At which share of S replaced by Se does the lattice parameter c of CdHg5S6 (Pm) reach 10.347 Å, within 0.020 Å? PBE calculations in the unnamed plane-wave code answer this. Runs can be done only at 0, 16.7, 50, 83.3 and 100 %.

The first run, at 100 %, gives 10.822 Å.
Since the first run, at an extreme setting, came out too high, the search can only move in one direction. 83.3 % is next and yields 10.744 Å.
The target is still not reached after a step in the right direction, so the next run is at 50 %: 10.587 Å.
The step was in the right direction but fell short. Continuing to 16.7 % gives 10.435 Å.
The value moved toward the target without reaching it. Going further, to 0 %, gives 10.357 Å.
That meets the target 10.347 Å within the tolerance. Search complete after five runs.